To find the strain along [001] under uniaxial stress that gives KZnF3 (cubic perovskite) a volume per atom of 13.98 Å³ (within 0.01 Å³), we ran a series of PET-OMat-S calculations in UPET. For this question, the choice is limited to -2, -1, 0, +1 and +2 %, since those are the only settings at which runs are possible.

A first calculation at 0 % returns 14.09 Å³. At this point the result is too high. It is known that stretching a crystal usually gives it more volume. Following that, the next run uses -2 %, and the value there is 13.98 Å³. That meets the target within the tolerance, which ends the search after two runs.